We have been determining, by calculation with r2SCAN in the unnamed code, which biaxial strain in the (001) plane gives Al3Co (P4/mmm) a volume per atom of 13.983 Å³ to within 0.010 Å³. The set of settings we were able to run comprises 0, +0.8, +1.6 and +2.4 % and nothing else.

The first run, at 0 %, gave 13.778 Å³. The value obtained so far was too low, and since stretching a crystal usually gives it more volume, the search moved to +0.8 %, which gave 13.882 Å³.

From a linear estimate based on the last two runs we expected the target at about +1.58 %, so we ran at +1.6 %, the closest setting available, and obtained 13.985 Å³. Since this is within the tolerance, the search was complete.